## Looking through crystals of space group C2 for a target formation energy

Using LDA in VASP, we search 12 crystals of space group C2 for one with a formation energy of −2.311 eV/atom, allowing a deviation of 0.080 eV/atom. Candidates are calculated one at a time. From earlier calculations, the candidates have the following values of mean nearest-neighbour distance.

| candidate | mean nearest-neighbour distance (Å) |
|---|---|
| Mg8S3O5 | 2.043 |
| Ta2Nb2AsN3 | 2.248 |
| Si3SnO8 | 1.645 |
| Al2Cu2Se3S | 2.297 |
| V2ZnCdO7 | 1.776 |
| In2Au2Se3S | 2.453 |
| Al5GaSb4As2 | 2.558 |
| ZnBeGe2As2P2 | 2.244 |
| GeSnTe2S2 | 2.389 |
| Li2S3N2O3 | 1.532 |
| In4SeS5 | 2.544 |
| Sc2AlGaIn2N6 | 2.114 |

For crystals of space group C2, a larger mean nearest-neighbour distance has mostly gone together with a higher formation energy in earlier results, and this helps us decide which candidate to try. The first candidate is In4SeS5, with a formation energy of −0.630 eV/atom. Since the result is above the target, we look for a smaller mean nearest-neighbour distance. V2ZnCdO7, at 1.776 Å, gives −2.265 eV/atom. This crystal is the one we were looking for, so the search ends after two runs.